Which of 8 crystals that contain silicon has an effective electron mass of 0.27 mₑ, within 0.01 mₑ? The effective electron mass is calculated with PBE in VASP, one candidate at a time.

Here are the band gaps of all candidates, taken from earlier calculations.

| candidate | structure | band gap (eV) |
|---|---|---|
| Si9C | I-4 | 0.8 |
| Si2TeO3 | C2 | 2.7 |
| MgSi2Ge2Sn3N8 | P1 | 1.1 |
| La2SiGeO7 | Cm | 4.3 |
| ZrSiSn2O6 | Amm2 | 2.0 |
| CdSiO3 | Pmn2_1 | 1.8 |
| Si7GeSn2 | Cm | 0.3 |
| Mg3ZnSi2O8 | R-3m | 3.5 |

The choice is guided by a trend seen earlier for crystals that contain silicon. Those with a larger band gap mostly show a larger effective electron mass. Candidate 1 is Mg3ZnSi2O8. The calculation gives 0.35 mₑ. That is above the target, so the next candidate has a smaller band gap: Si2TeO3, at 2.7 eV. It gives 0.50 mₑ. The result for Si2TeO3 moved away from the target, against the rule of thumb. So band gap alone does not settle it, and the search goes on. Since the value lies above the target, we take Si9C, whose band gap is smaller at 0.8 eV. Its result is 0.27 mₑ. Since this lies within the tolerance, the search ends with this crystal.